We want the pressure at which the minimum direct gap of H4C8N (P-1) comes to 2.160 eV, give or take 0.010 eV. Calculations with HSE06+D3 in VASP 6.6.1 should tell us. The choice is restricted to the settings we can actually run, which are 0, 0.5, 1, 1.5 and 2 GPa.

At 0.5 GPa, the first result is 2.190 eV. Too high so far. One run is not enough to know which way to go, so a second one at 0 GPa follows, giving 2.262 eV.

That moved away from the target, so we switch to the other side and try 1 GPa. Result: 2.135 eV. This one does not converge on a setting. The target, 2.160 eV, lies between what 0.5 GPa and 1 GPa give, and both are outside the tolerance. 1 GPa comes closest with 2.135 eV. Linear interpolation suggests about 0.77 GPa would hit it.